**A target effective hole mass among crystals of three elements**

The task is to find which of 11 crystals of three elements has an effective hole mass of 0.30 mₑ, within 0.06 mₑ. The effective hole mass is calculated for one candidate at a time with SCAN in GPAW. The crystal structures were relaxed beforehand with a different method, r2SCAN. Earlier calculations provide the band gap for the candidates as follows.

| candidate | band gap (eV) |
|---|---|
| ZrHf2O6 (P-3m1) | 4.06 |
| Al8As5P3 (Amm2) | 1.68 |
| CsGeI3 (cubic perovskite) | 0.55 |
| Hf3SiO8 (Immm) | 3.31 |
| Al6AsP5 (C222) | 1.79 |
| B3Sb2As (Imm2) | 0.89 |
| In5AsP4 (Cm) | 0.67 |
| CsPbI3 (cubic perovskite) | 1.56 |
| Hf2SnO6 (P-3m1) | 3.20 |
| CsGaS2 (C2/c) | 3.70 |
| PbTiO3 (cubic perovskite) | 2.01 |

The choice of candidate follows a trend from earlier results for crystals of three elements: where the band gap is larger, the effective hole mass is mostly larger as well.

The search starts with B3Sb2As, which gives 0.21 mₑ. The result lies below the target. Next is CsPbI3, whose band gap of 1.56 eV is larger, and the calculation gives 0.14 mₑ. The rule of thumb fails for CsPbI3, whose result is further from the target. Other factors besides band gap play a part, and the search continues. With the value too low, Al6AsP5 follows, with a larger band gap of 1.79 eV. It yields 0.34 mₑ. The result is close enough to the target, and the search stops at this crystal.